The target is a minimum direct gap of 2.33 eV, within 0.08 eV. The candidates are 12 crystals that contain germanium. They are calculated one after the other with rev-vdW-DF2 in VASP 6.6.1. We start from earlier calculations of the mean nearest-neighbour distance. The table gives it for every candidate.

```
candidate	mean nearest-neighbour distance (Å)
Si3GeO8 (P2/m)	1.799
ZnGeO2 (Pnma)	1.986
Ge2P2Te5 (P-3m1)	2.866
ZnGeO2 (Cm)	1.924
Mg3GeO4 (C2/m)	1.952
Ge2Bi2Te4S (R3m)	2.926
GeSnSe2 (Pm)	2.665
GeSb2Te4 (R3m)	2.993
Ge2PBr (Pmn2_1)	2.501
CdGeO2 (Pnma)	1.960
MgGe3O4 (P4mm)	2.037
GeSnBi2Te5 (R3m)	3.030
```

Earlier results for crystals that contain germanium show that a larger mean nearest-neighbour distance mostly goes with a smaller minimum direct gap. This guides the choice among these candidates.

The search begins with Mg3GeO4. The result is 1.72 eV.

Since the result is too low, the next choice is Si3GeO8, with a smaller mean nearest-neighbour distance of 1.799 Å. The calculation gives 3.74 eV.

A linear estimate from the last two results points to a mean nearest-neighbour distance of about 1.906 Å. The closest candidate left is ZnGeO2 (Cm), with 1.924 Å. Its result is 2.34 eV.

The result matches the target within the tolerance. The search ends with this crystal after three runs.